## Finding the strain along [111] under uniaxial stress that gives FeSi (P2_13) the transverse strain I want

To find the strain along [111] under uniaxial stress at which FeSi (P2_13) has a transverse strain of -0.33 % (within 0.03 %), I ran a series of r2SCAN calculations with VASP 6.6.1. Only -1.6, -0.8, +0.8 and +1.6 % are available as settings for the runs.

A first calculation at -0.8 % comes out at 0.17 %. Because a crystal that is stretched in one direction usually shrinks across it, a result that is too high points toward +1.6 %. Running that setting gives -0.32 %. This is close enough to the target of -0.33 %, and the search ends after two runs.